Selecting a crystal by density from a set of crystals of space group R3m

Which of 12 crystals of space group R3m has a density of 2.94 g/cm³, to within 0.20 g/cm³? We calculate the density for one candidate at a time, using mBEEF in VASP 6.6.1.

The mean atomic mass is already known for every candidate and is listed in the table below.

<table>
<tr><th>candidate</th><th>mean atomic mass (u)</th></tr>
<tr><td>CdHgS2</td><td>94</td></tr>
<tr><td>ScAlIn2N4</td><td>45</td></tr>
<tr><td>YScIn2N4</td><td>52</td></tr>
<tr><td>SnTe</td><td>123</td></tr>
<tr><td>GaAlAs2</td><td>62</td></tr>
<tr><td>ZnAlSbS</td><td>62</td></tr>
<tr><td>GeTe</td><td>100</td></tr>
<tr><td>GaAlP2</td><td>40</td></tr>
<tr><td>Si7Ge</td><td>34</td></tr>
<tr><td>MgTe</td><td>76</td></tr>
<tr><td>Si7Sn</td><td>39</td></tr>
<tr><td>Mg2AuN</td><td>65</td></tr>
</table>

Among crystals of space group R3m, earlier results show that a higher mean atomic mass mostly goes with a higher density. This trend helps us decide which candidate to try next.

We start with CdHgS2, for which the calculation gives 6.02 g/cm³. The value lies above the target, so the next candidate should have a lower mean atomic mass. We take ScAlIn2N4, with 45 u, and obtain 6.61 g/cm³. Contrary to our rule of thumb, ScAlIn2N4 takes us further from the target. Clearly the mean atomic mass does not decide everything, and the search goes on. Since the result is too high, we choose Si7Ge, whose mean atomic mass of 34 u is lower. The calculation gives 2.77 g/cm³. The result meets the condition, so this is the crystal sought, found after three runs.